Of 14 films with (11-20) faces, which reaches an electron affinity of 4.41 eV, within 0.07 eV? Calculations with AM05 in SIESTA 5.4.2 answer this, one candidate at a time. Geometries come from a prior relaxation with PBEsol.

Earlier calculations provide the band gap listed below for each candidate.

```
candidate	crystal structure	film	band gap (eV)
CdAs2O6(11-20)	P-31m	9.8 Å	1.44
GaInSb2(11-20)	P3m1	6.7 Å	0.56
Cd2Hg2Te3Se(11-20)	P3m1	9.1 Å	1.34
InGaZnO4(11-20)	R3m	5.0 Å	1.23
Ge2SnSe3(11-20)	P3m1	6.0 Å	0.52
AlGaB2N4(11-20)	P3m1	7.2 Å	2.27
ZnCdSe2(11-20)	R3m	10.3 Å	1.72
AlAs(11-20)	wurtzite	10.0 Å	1.57
K5Br2Cl3(11-20)	R-3m	4.5 Å	5.04
Ga3AlN4(11-20)	P3m1	4.7 Å	1.54
YInTeSe(11-20)	R3m	8.4 Å	0.86
ZnHgS2(11-20)	P3m1	7.9 Å	1.85
GaCuTeS(11-20)	R3m	6.0 Å	0.32
ScInN2(11-20)	P3m1	7.1 Å	1.50
```

The choice is guided by earlier results for films with (11-20) faces: a larger band gap usually comes with a smaller electron affinity.

1. ZnCdSe2(11-20) is calculated first and gives 3.98 eV.
2. The result lies below the target, so Cd2Hg2Te3Se(11-20) is tried next, as its band gap is smaller (1.34 eV). It gives 3.96 eV.
3. Cd2Hg2Te3Se(11-20) gives a result further from the target, contrary to the rule of thumb. So more than band gap matters. Since the value is below the target, the next choice is YInTeSe(11-20), whose band gap is smaller at 0.86 eV. The result is 3.04 eV.
4. The result for YInTeSe(11-20) moved away from the target, against the rule of thumb, so band gap is not all that counts. Since the result lies below the target, I choose a candidate with a smaller band gap. It is GaCuTeS(11-20) (0.32 eV), and the result is 4.48 eV.

This meets the target within the tolerance, so the search ends here with this crystal.